This section describes a search: at which biaxial strain in the (010) plane does the strain normal to the plane of AlNi (C2/m) come to −1.001 %, within 0.200 %? The calculations were done with PET-MAD-S 1.6, using UPET. The choice is limited to -2, -1, +1 and +2 %. Runs at other settings are not possible.

The search begins at −2 %, with a result of 2.184 %.

The result so far is too high, and a crystal that is stretched in a plane usually gets thinner across it. On that basis the search continues with −1 %, which returns 0.968 %.

A linear estimate from the last two runs puts the target near +0.6 %. We run at +1 %, the closest setting available, and get −1.007 %.

This meets the target of −1.001 % within the tolerance, so no further runs are needed.